Locating the share of Mg replaced by Zn that yields a desired maximum zone-centre vibration frequency for NaMgAs (P4/nmm)

We determine the share of Mg replaced by Zn at which NaMgAs (P4/nmm) attains a maximum zone-centre vibration frequency of 226.3 cm⁻¹ to within 6.0 cm⁻¹, using PET-OMAD-S in UPET 0.3.1. No setting other than 0, 25, 50, 75 and 100 % can be sampled.

The first run, at 75 %, gives 292.5 cm⁻¹. With the result above the target and only one point available, a run at 50 % tests the direction. It returns 302.6 cm⁻¹.

That step was in the wrong direction. A run on the opposite side, at 100 %, yields 223.1 cm⁻¹. No further adjustment is required, as this result meets the tolerance.